Question: at which strain along [111] under uniaxial stress does the uniaxial stress of Ge (diamond) reach −2.4 GPa, within 0.2 GPa? Answered by calculations with Tersoff in LAMMPS 22 Jul 2025. The calculations can be done at -1.6, -0.8, +0.8 and +1.6 % and at no other settings.

The first calculation, at +1.6 %, yields 2.4 GPa. The value is too high. More stretching needs more tensile stress, so the search moves to −0.8 %, which gives −1.3 GPa.

Straight-line estimate: −1.51 %. Next run at the nearest available setting, −1.6 %. Result −2.5 GPa. That meets the target −2.4 GPa within tolerance. Search stopped after three runs.